For ZrHfS4 (P-3m1), the question is which biaxial strain in the (0001) plane gives a mean nearest-neighbour distance of 2.5605 Å within 0.0010 Å. Each run is a MACE-MPA-0+D3(BJ) calculation in MACE 0.3.16. Calculations are available only at -1.6, -0.8, 0, +0.8 and +1.6 %.

First run: 0 %, giving 2.5488 Å. So far the value is too low. It is known that stretching a crystal usually moves its atoms apart. Accordingly +0.8 % is tried next and yields 2.5548 Å. The last two results, joined by a straight line, point to about +1.56 %. At +1.6 %, the nearest setting, the result is 2.5607 Å. This satisfies the tolerance. No more settings are tried.